The task is to find the biaxial strain in the (001) plane that gives Mn5Pt2Re (P4/mmm) a maximum atomic spin moment of 3.25 μB within 0.02 μB. Each run is a PBE calculation in VASP 6.6.1. Only -3, -1.5, 0, +1.5 and +3 % are available as settings for the runs.

Starting at 0 %, the result is 3.14 μB. That is too low, and one run does not show which way to go, so the second run is at +1.5 %. It gives 3.24 μB. That is within the tolerance, so the search stops here.